Question: which of 11 crystals that contain oxygen reaches a shear modulus of 97.8 GPa, within 3.0 GPa? Candidates are taken one by one and calculated with MACE-MPA-0 in MACE 0.3.16.

Here are the formation energies of all candidates, taken from earlier calculations.

| candidate | formation energy (eV/atom) |
|---|---|
| ScBiTeO2 (I4mm) | −1.915 |
| SrNbAsO6 (P312) | −2.388 |
| ScAlO3 (R3c) | −3.390 |
| Ti2N2O (I4/mmm) | −2.057 |
| Mg4ZrSnO8 (F-43m) | −2.715 |
| BaSrHfTiO6 (Pmmm) | −3.377 |
| CdCu2GeO4 (P-3m1) | −0.909 |
| ZrGeO4 (P2/c) | −2.560 |
| Zr2TiSiO8 (Cmmm) | −3.123 |
| SrCaPt6O8 (Pm-3) | −1.176 |
| Ti2GeSnO8 (P-1) | −2.451 |

The choice is guided by a trend seen earlier for crystals that contain oxygen. Those with a higher formation energy mostly show a lower shear modulus.

We start with Ti2N2O. Its shear modulus comes out as 38.4 GPa. The value falls short, so the next choice is ScAlO3, with a lower formation energy of −3.390 eV/atom. It comes out at 102.8 GPa. A straight line through the last two results puts the target at a formation energy of about −3.287 eV/atom. Of the crystals left, BaSrHfTiO6 comes nearest, at −3.377 eV/atom, and gives 98.0 GPa. The result is within the tolerance. This is the crystal we were searching for.